The pressure required for a prescribed lattice parameter a in Si6Sn5 (C2/c)

For Si6Sn5 (C2/c), I determine with PBEsol calculations in VASP the pressure at which the lattice parameter a comes to 9.0475 Å within 0.0100 Å. The settings available to me were 0, 2, 4, 6 and 8 GPa, and I have no results in between.

At 2 GPa, the first calculation yields 8.9617 Å.

At this point my result was too low. It is known that pressure usually shortens the lattice parameters, so the next setting I chose was 0 GPa, and it yielded 9.0405 Å. This is close enough to 9.0475 Å to meet the tolerance, and I stopped there.